**Screening crystals that contain gallium by formation energy**

Among 11 crystals that contain gallium, we want one whose formation energy is -0.4064 eV/atom, within 0.0300 eV/atom. The formation energy is calculated for each candidate in turn, with SCAN in VASP.

We already have the mean nearest-neighbour distance of every candidate from earlier calculations. The table sums it up.

| candidate | mean nearest-neighbour distance (Å) |
|---|---|
| GaInP2 (P3m1) | 2.4125 |
| AlGaInSb3 (P3m1) | 2.6851 |
| AlGaInAs3 (P3m1) | 2.4770 |
| GaAlP2 (R3m) | 2.3614 |
| GaInSbN (R3m) | 2.1857 |
| GaAlN2 (P3m1) | 1.9045 |
| GaInSb2 (P3m1) | 2.7012 |
| GaInBi2 (P3m1) | 2.7944 |
| GaInN2 (P3m1) | 1.9942 |
| GaInAs2 (P3m1) | 2.5059 |
| GaAlN2 (R-3m) | 2.0485 |

For crystals that contain gallium, earlier results point to a trend: the mean nearest-neighbour distance and the formation energy mostly rise together. So a larger mean nearest-neighbour distance suggests a higher formation energy, and we pick accordingly.

The first candidate is GaInSb2, and its formation energy comes out at -0.1323 eV/atom.

That is too high, so we move to a crystal with a smaller mean nearest-neighbour distance: AlGaInAs3, at 2.4770 Å. It gives -0.4078 eV/atom.

That matches the target of -0.4064 eV/atom, and the search ends with this crystal.